This section searches 13 crystals of three elements for a density of 5.6 g/cm³, within 0.2 g/cm³. Each candidate is calculated in turn with PBEsol in Quantum ESPRESSO 7.5. The table below lists the known mean atomic mass of each candidate.

| candidate | structure | mean atomic mass (u) |
|---|---|---|
| KNbO2 | P6_3/mmc | 41.0 |
| TiRu4Si3 | Im-3m | 67.1 |
| CsInO2 | P6_3/mmc | 69.9 |
| TaCrN2 | P4/mmm | 65.2 |
| AlCuO2 | P3m1 | 30.6 |
| SiGeO4 | C2/m | 27.5 |
| BaSrGa10 | P6/mmm | 76.8 |
| Mg2Zn3O5 | R3m | 32.5 |
| AlIn2N3 | Cmc2_1 | 49.8 |
| RbCoF3 | cubic perovskite | 40.3 |
| Ag3IO | Pm-3m | 93.3 |
| YScO3 | R-3c | 36.4 |
| Ti2ZnPd | P4/mmm | 66.9 |

The choice of candidates is guided by earlier results. For crystals of three elements, those with a higher mean atomic mass mostly have a higher density.

Candidate 1 is RbCoF3, with a density of 4.9 g/cm³. The result is too low. So the search turns to a higher mean atomic mass. The choice is AlIn2N3, at 49.8 u. Its result is 6.1 g/cm³. A linear estimate from the last two results gives a mean atomic mass of about 45.8 u. The closest remaining candidate is KNbO2, with 41.0 u. Its result is 5.5 g/cm³. The target of 5.6 g/cm³ is reached within the tolerance. This crystal is the answer, found after three runs.